The task is to find a crystal with a Debye temperature of 436.04 K, within 9.00 K, among 9 crystals that contain cobalt. The Debye temperature of each candidate is computed separately with PET-OMat-S in UPET 0.3.1.

The volume per atom of each candidate is known from earlier calculations and is listed below.

| candidate | volume per atom (Å³) |
|---|---|
| CoNi2 (P-3m1) | 10.8 |
| CoNiPt6Si8 (Cm) | 14.5 |
| Hf3Co3SiGe2 (P-6) | 15.0 |
| CoNi4 (C2/m) | 10.8 |
| TiV3Co4Si4 (Pm) | 12.3 |
| CoNi6Pt (Fm-3m) | 11.5 |
| Co2NiCu (P3m1) | 11.0 |
| Co2Ni4Pt3 (C2/m) | 12.6 |
| FeCoB2 (Pmma) | 7.9 |

The choice is guided by a trend seen in earlier results for crystals that contain cobalt: a larger volume per atom mostly comes with a lower Debye temperature. The first candidate is FeCoB2. Its Debye temperature comes out as 735.51 K. The result exceeds the target. We therefore choose Co2Ni4Pt3, whose volume per atom is larger (12.6 Å³), and obtain 363.12 K. The line through the two most recent results reaches the target near a volume per atom of 11.7 Å³. We take CoNi6Pt (11.5 Å³) and obtain 433.87 K. This crystal is the one sought, and the search ends.